Problem: at which biaxial strain in the (100) plane does the band gap of SnS (Pnma) reach 0.55 eV, within 0.03 eV? I answer this with rev-vdW-DF2 calculations in VASP. I took the crystal structures from earlier relaxations with rVV10. Only the following settings can be computed: -2.4, -1.2, 0, +1.2 and +2.4 %.

The first run, at 0 %, gives 0.97 eV.

The value is above the target. To learn which direction lowers it, I run a second point at -2.4 % and get 0.54 eV. I am now within the tolerance of the target and stop after two runs.